The question was at which share of Al replaced by Ga the Debye temperature of AlAs (rock salt) would reach 308.61 K, within 7.00 K, and we answered it with PET-OMat-S calculations in UPET 0.3.1. Only the settings 0, 25, 50, 75 and 100 % are admissible for the calculations.

The first run, at 25 %, gave 340.90 K. The value so far was too high. One point could not tell us the direction, so a second run at 75 % was needed, and it gave 267.59 K. The linear estimate from the last two runs put the target at about 47 %, so we went to 50 %, the nearest available setting. That gave 308.97 K. That landed within the tolerance, which ended the search.